Which of 12 crystals of three elements has a bulk modulus of 312.4 GPa, within 10.0 GPa? Candidates are calculated one at a time with PET-OMAD-S in UPET 0.3.1.

The table below collects the mean nearest-neighbour distance of each candidate, known from previous calculations.

| candidate | mean nearest-neighbour distance (Å) |
|---|---|
| Ga3InAs4 (P-43m) | 2.49 |
| Cd2SeS (Pmn2_1) | 2.55 |
| TaW2Si3 (Cm) | 2.53 |
| HfTa3C4 (I4/mmm) | 2.23 |
| Cd4TeS3 (Cm) | 2.56 |
| TaSi3C4 (Cm) | 1.78 |
| In3Sb2As (I-4m2) | 2.74 |
| CaMg2As2 (P-3m1) | 2.72 |
| Hf3TiC4 (Pmmm) | 2.25 |
| K4H3Br (Pm-3m) | 3.04 |
| SrMg4Si3 (P4/mmm) | 2.72 |
| TaNbN2 (Imm2) | 2.22 |

Previous data on crystals of three elements link a larger mean nearest-neighbour distance to a lower bulk modulus in most cases, and that steers which candidate comes next. For TaW2Si3, the first candidate, the calculated bulk modulus is 215.1 GPa. Since this falls short, a candidate with a smaller mean nearest-neighbour distance is chosen: HfTa3C4 (2.23 Å), which returns 289.6 GPa. The linear estimate from the last two results is a mean nearest-neighbour distance of about 2.14 Å. Of the crystals left, TaNbN2, at 2.22 Å, is nearest, and it gives 307.9 GPa. TaNbN2 meets the target with 307.9 GPa, after three runs.